Task: among 13 crystals of four elements, find one with a mean nearest-neighbour distance of 2.60 Å, within 0.03 Å. Method: r2SCAN. Program: the unnamed code. One candidate per run.

The mean atomic mass is already known for each candidate:

```
candidate	mean atomic mass (u)
NaScBi2As2 (Pmm2)	105.96
Cu2AuPd6Sn3 (Pmmm)	109.89
Ga2CuAgSe4 (I-4)	78.34
ZrHfZn2O6 (P4/mmm)	49.65
LiIn2CuSe4 (I-4)	77.00
Cd2HgSe2S (I-4m2)	102.57
Al2Ga4AsP5 (Pmm2)	46.89
AlGaBN3 (P3m1)	24.92
HfTi2C2N (I4mm)	52.04
ZrNb2WN4 (P3m1)	64.61
ScGa2InO6 (P-3m1)	39.52
LiCdPd5Pt (P4/mmm)	105.82
InAgSeS (P3m1)	83.43
```

Among crystals of four elements, a higher mean atomic mass mostly goes with a larger mean nearest-neighbour distance, according to earlier results. We use this to choose the next candidate.

The first candidate, Cu2AuPd6Sn3, gives 2.77 Å.

Above the target. Next candidate: LiCdPd5Pt, with a lower mean atomic mass of 105.82 u. Result: 2.72 Å.

The result is too high. Next is a crystal with a lower mean atomic mass: Cd2HgSe2S, with 102.57 u. It gives 2.61 Å.

With 2.61 Å, Cd2HgSe2S meets the target. The search ends after three runs.